Tuning the in-plane stress of Si5Ge5Pb2 (P3m1) by biaxial strain in the (0001) plane

The question was at which biaxial strain in the (0001) plane the in-plane stress of Si5Ge5Pb2 (P3m1) reaches 2.3 GPa, within 0.2 GPa. We answered it with r2SCAN calculations in the unnamed code. The possible settings were -1.6, -0.8, +0.8 and +1.6 %, and runs were restricted to these.

The first run, at -1.6 %, gave -2.4 GPa. Because more stretching needs more tensile stress and the last result was too low, the next setting followed directly: +0.8 %. Its run gave 1.2 GPa. The last two runs, joined by a straight line, pointed to about +1.53 %. The next run was at +1.6 %, the nearest available setting, and gave 2.3 GPa. The value was within the tolerance, so we stopped after three runs.

The table below lists every run in the order it was carried out.

| strain (%) | in-plane stress (GPa) |
|---|---|
| -1.6 | -2.4 |
| 0.8 | 1.2 |
| 1.6 | 2.3 |